The target is a density of 6.611 g/cm³ for Al4AuPd (R-3m), within 0.020 g/cm³, and the setting to be found is the pressure. All runs use MACE-MPA-0 in MACE. Runs are possible at 0, 2.5, 5, 7.5 and 10 GPa and at no other setting.

At 0 GPa, the first calculation gives 6.340 g/cm³. With the result too low, the choice of the next setting follows from the fact that pressure raises the density. Running 5 GPa gives 6.603 g/cm³. This is within the tolerance, so the search ends here after two runs.